Looking through crystals that contain oxygen for the right band gap

Here the task was to find, among 9 crystals that contain oxygen, a crystal with a band gap of 2.83 eV (tolerance 0.10 eV). We worked through them one by one with PBE+D3(BJ) calculations in the unnamed plane-wave code.

The table below gave the mean atomic mass of each candidate, known before the search started.

| candidate | mean atomic mass (u) |
|---|---|
| SnO (C2) | 67.35 |
| CdAl2O4 (spinel) | 32.91 |
| Al2Te2O (P-3m1) | 65.03 |
| ZrO2 (P4_2/nmc) | 41.07 |
| BaTiO3 (Amm2) | 46.64 |
| BaTiO3 (R3m) | 46.64 |
| CaO (rock salt) | 28.04 |
| WSO (R3m) | 77.30 |
| BaTiO3 (P4mm) | 46.64 |

Among crystals that contain oxygen, earlier results showed a higher mean atomic mass mostly going with a smaller band gap, and that guided which candidate we picked.

1. First up was BaTiO3 (P4mm). Its band gap was 1.87 eV.
2. That was too low, so the next crystal had a lower mean atomic mass. It was CdAl2O4, with 32.91 u, and it gave 2.80 eV.

This was the crystal we wanted, so we stopped there.